The biaxial strain in its plane is sought at which CaZnCl4 (single layer) has a band gap of 3.929 eV, within 0.010 eV, using calculations with revPBE+D3 in GPAW 26.7.0. Before these calculations, the structures were relaxed with PBE. Calculations are available only at 0, +0.75, +1.5 and +3 %.

At 0 %, the first run yields 4.205 eV. The value from the first run, made at an extreme setting, exceeds the target. With the search thus confined to one side, +1.5 % follows and gives 4.069 eV. By a linear estimate from the last two runs, the target lies at about +3.04 %. The nearest setting, +3 %, yields 3.931 eV. This is close enough to the target, and three runs suffice.

The table below summarizes every run, arranged in the sequence in which it was performed.

| strain (%) | band gap (eV) |
|---|---|
| 0 | 4.205 |
| 1.5 | 4.069 |
| 3 | 3.931 |